**Matching a set electron affinity for SnBiSbTe4 (single layer) by varying the biaxial strain in its plane**

To find the biaxial strain in its plane giving SnBiSbTe4 (single layer) an electron affinity of 4.570 eV (tolerance 0.050 eV), a series of WC calculations was carried out in GPAW 26.7.0. Calculations are available only at -3, -1.5, 0, +1.5 and +3 %.

Starting at 0 %, the result is 4.366 eV. This is too low, and a single run does not show which way to move, so a second run is made at +1.5 %. It gives 4.589 eV. That is close enough to the target of 4.570 eV, and the search stops after two runs. An interpolation between the runs puts the point of exactly 4.570 eV at roughly +1.37 %.